### How the share of Cl replaced by I changes the density of BaCl2 (Pnma)

In this example we search for a value of the share of Cl replaced by I. At that value, the density of BaCl2 (Pnma) should be 5.32 g/cm³, give or take 0.08 g/cm³. We use LDA in the unnamed plane-wave code for every run. Keep in mind that only a few settings are available. They are 0, 12.5, 62.5, 87.5 and 100 %.

Our starting point is 62.5 %. There the calculation gives 5.14 g/cm³.

The value falls short of the target. To learn which way to go, we need another point. At 87.5 % we obtain 5.52 g/cm³. We are left with two neighbouring settings, 62.5 % and 87.5 %. Their results enclose the target, 5.32 g/cm³. Still, neither is close enough. The best we have is 62.5 %, which gives 5.14 g/cm³. A linear estimate puts the target at about 74 %.